## Finding the pressure that gives Si7Ge (Pmm2) a target density

The target here is a density of 2.906 g/cm³ for Si7Ge (Pmm2), accepted within 0.006 g/cm³. Runs at different values of the pressure are calculated with LDA in CP2K 2026.2 until one meets it. The set of settings for which runs can be carried out is fixed to 0, 1, 2, 3 and 4 GPa.

The first run, at 0 GPa, gives 2.820 g/cm³. The current result is too low. Since pressure raises the density, the next setting is chosen on the side that corrects this, which is 2 GPa. It gives 2.878 g/cm³. A linear estimate from the last two results places the target near 3.0 GPa. The next run is therefore at 3 GPa, the closest setting available, and it gives 2.906 g/cm³. This result is within the tolerance, so the search ends here.